Finding the biaxial strain in the (001) plane at which BaSn3Pb2O9 (P4/mmm) reached a chosen density

I wanted to know at which biaxial strain in the (001) plane the density of BaSn3Pb2O9 (P4/mmm) would come to 7.835 g/cm³, within 0.020 g/cm³. This was worked out with PBE calculations in VASP. Because runs were possible at 0, +1, +2 and +3 % only, the search was restricted to this set of settings.

I started at 0 %, which gave 8.163 g/cm³.

At this point the value was too high. From physics, stretching a crystal usually lowers its density. Following this, +1 % was run next and gave 8.053 g/cm³.

A linear estimate from the last two runs put the target at about +3.0 %. The closest setting available was +3 %, and the run there gave 7.833 g/cm³.

As this was close enough to 7.835 g/cm³, the search was finished.